### Finding the pressure that gives Al8TeSe3O8 (C2/m) a specified mean nearest-neighbour distance

At which pressure does the mean nearest-neighbour distance of Al8TeSe3O8 (C2/m) come to 1.9537 Å, within 0.0020 Å? Calculations with PET-OMAD-S, carried out in UPET 0.3.1, are used to answer this. A run may be performed at each of the settings 0, 2.5, 5 and 7.5 GPa, but at no other setting.

Starting at 0 GPa, the calculation gives 1.9908 Å. The current value is too high. It is known that pressure usually brings the atoms closer together, so the search continues with 5 GPa, which yields 1.9660 Å. The straight line through the two most recent results meets the target at roughly 7.5 GPa. At 7.5 GPa, the nearest setting available, the result is 1.9550 Å. This lies within the tolerance of the target value, and no further runs are needed.